### Targeting a specified mean nearest-neighbour distance in SrPt2As2 (P4/nmm) through control of biaxial strain in the (001) plane

The aim is to find the biaxial strain in the (001) plane at which the mean nearest-neighbour distance of SrPt2As2 (P4/nmm) reaches 2.7280 Å, within 0.0020 Å. This is determined by a series of MACE-MPA-0 calculations in MACE. Within this study, a crystal can be evaluated at -3, -1.5, 0, +1.5 and +3 % only.

At 0 %, the initial calculation yields 2.7181 Å.
So far the value is too low. It is known that stretching a crystal usually moves its atoms apart. The search therefore moves to +3 %, and the result is 2.7375 Å.
The last two results, joined by a straight line, point to about +1.5 %. Calculation at the nearest available setting, +1.5 %, returns 2.7276 Å.
The result lies within the tolerance, so the search is concluded.